### Which of the crystals that contain tantalum reaches the wanted mean nearest-neighbour distance

Using VASP with PBEsol, the workflow calculates the mean nearest-neighbour distance of 11 crystals that contain tantalum one by one until it finds a value of 2.59 Å, within 0.03 Å. The mean atomic mass of every candidate is already known and is listed in the table below.

| candidate | mean atomic mass (u) |
|---|---|
| TaRu (R-3m) | 141.0 |
| LiTaO3 (Fd-3m) | 47.2 |
| Zr3Ta3Mo2Si4 (Amm2) | 93.4 |
| TiTaS4 (Cmmm) | 59.5 |
| Ta3Mo3Si2C4 (P3m1) | 77.9 |
| TaTl3S4 (I-43m) | 115.3 |
| TaSi2 (Cmcm) | 79.0 |
| TaNb3C4 (Imm2) | 63.5 |
| TaVO5 (Cmcm) | 44.6 |
| TiTaIr4 (F-43m) | 166.3 |
| Mg2TaAlO6 (Fm-3m) | 35.3 |

In earlier results for crystals that contain tantalum, crystals whose mean atomic mass is higher mostly have a mean nearest-neighbour distance that is larger, which serves as a guide for the selection. For TaNb3C4, the first crystal calculated, the mean nearest-neighbour distance is 2.25 Å. This is too low, so the next candidate should have a higher mean atomic mass. The choice is TaTl3S4, whose mean atomic mass is 115.3 u, and it gives 2.58 Å. This crystal satisfies the target within the tolerance, which ends the search after two runs.